Screening of crystals that contain selenium for a given bulk modulus

The goal is a crystal with a bulk modulus of 58.4 GPa, within 0.9 GPa. The candidates are 11 crystals that contain selenium. We compute them one after another with Stillinger-Weber in LAMMPS 22 Jul 2025. Earlier calculations give the mean nearest-neighbour distance of each candidate, as listed below.

```
candidate       structure  mean nearest-neighbour distance (Å)
Zn3Hg3Te5Se          P3m1                                 2.65
Zn3Cd8HgSe10S2         P1                                 2.52
Zn3Cd2Te4Se          Imm2                                 2.65
Zn2CdHgTe2Se2        Pmm2                                 2.57
ZnCd3Te2Se2            Pm                                 2.59
Zn4Te2SeS              Cm                                 2.47
ZnCdHgSe3            C222                                 2.55
Zn3CdSe4             P3m1                                 2.47
Cd5HgTe4Se2          P3m1                                 2.71
Hg5TeSe2S2            R3m                                 2.60
Zn8TeSe7              R3m                                 2.46
```

Previous results on crystals that contain selenium indicate that the bulk modulus is mostly lower where the mean nearest-neighbour distance is larger. The search relies on this trend.

1. We start with ZnCdHgSe3, which gives 56.7 GPa.
2. The result undershoots. A smaller mean nearest-neighbour distance should help, so we take Zn3Cd8HgSe10S2 (2.52 Å). It returns 57.9 GPa.

It matches 58.4 GPa within the tolerance. The search ends after two runs.